A search of crystals of four elements for a given formation energy

Which of 12 crystals of four elements reaches a formation energy of -1.1764 eV/atom, within 0.0400 eV/atom? Candidates are calculated one after another with PET-MAD-S 1.6 in UPET.

Known mean atomic mass for all candidates is listed below.

| candidate | structure | mean atomic mass (u) |
|---|---|---|
| HfVCN | R3m | 63.9 |
| ZrHfTa2Si2 | Fmm2 | 114.6 |
| SnAs2Te2S2 | I-4m2 | 84.0 |
| MgCu2SnTe4 | I-4 | 97.6 |
| HfTaZnPt | P4mm | 155.0 |
| RbTlPb2I6 | P4/mmm | 146.6 |
| Al4GaBN6 | Cm | 22.7 |
| K6NbSbSe8 | R3 | 67.6 |
| Ta2Nb2MoC5 | R-3m | 70.4 |
| Ti6V3WSi6 | P312 | 49.5 |
| Mg3CdSeS3 | Amm2 | 45.1 |
| Ca3Hf3Pb2C2 | P-4m2 | 109.4 |

Earlier results for crystals of four elements show that those with a higher mean atomic mass mostly have a higher formation energy. This guides the choice of the next candidate.

The search starts with MgCu2SnTe4: formation energy is -0.3965 eV/atom. Al4GaBN6 follows, chosen for its lower mean atomic mass of 22.7 u. Result: -1.2604 eV/atom. The last two results, joined by a straight line, point to a mean atomic mass of about 30.0 u. Next is Mg3CdSeS3 (45.1 u): -1.4183 eV/atom. For Mg3CdSeS3, the result departs from the target despite its mean atomic mass. The search goes on. K6NbSbSe8 follows, chosen for its higher mean atomic mass of 67.6 u. Result: -1.1935 eV/atom. The target is met within the tolerance, and this crystal ends the search.